Which of these 10 crystals that contain indium has a bulk modulus of 129.50 GPa, within 4.00 GPa? We calculate the bulk modulus with PET-OMat-S in UPET 0.3.1, one candidate at a time.

Before starting, it helps to look at what is already known. The volume per atom of each candidate has been calculated before and is given below.

| candidate | structure | volume per atom (Å³) |
|---|---|---|
| In6Sb5As | P-4m2 | 35.3 |
| InCuPI | I2_12_12_1 | 27.8 |
| Y2InN3 | I4/mmm | 14.3 |
| YInN2 | Cmmm | 13.9 |
| InB4P5 | Cm | 13.9 |
| GaIn2As2N | Imm2 | 22.4 |
| YScIn2N4 | Pmm2 | 13.1 |
| ScAlGa2In2N6 | Cm | 13.4 |
| GaIn4N5 | R3m | 15.2 |
| Ga2InAs2P | I-4m2 | 24.6 |

We can use what is known about crystals that contain indium. In earlier results, those with a larger volume per atom mostly had a lower bulk modulus, and we choose the next candidate accordingly.

1. We begin with In6Sb5As, which gives 40.01 GPa.
2. That is too low, so we turn to a crystal with a smaller volume per atom: GaIn2As2N, with 22.4 Å³. It gives 65.29 GPa.
3. Too low. We therefore choose YScIn2N4, with a smaller volume per atom of 13.1 Å³, and obtain 157.58 GPa.
4. Fitting a straight line through the last two points, we aim for a volume per atom of about 15.9 Å³. That leads us to GaIn4N5 (15.2 Å³), which gives 124.46 GPa.
5. Drawing a straight line through the two latest results, we expect the target at a volume per atom of about 14.9 Å³. We take Y2InN3, at 14.3 Å³, and obtain 147.05 GPa.

After five runs, the search ends without a match. The results so far, together with the rule that guided the search, place the wanted crystal at a volume per atom between 14.3 Å³ and 15.2 Å³, but none of the untried candidates falls in that range. The closest result was that of GaIn4N5, at 124.46 GPa.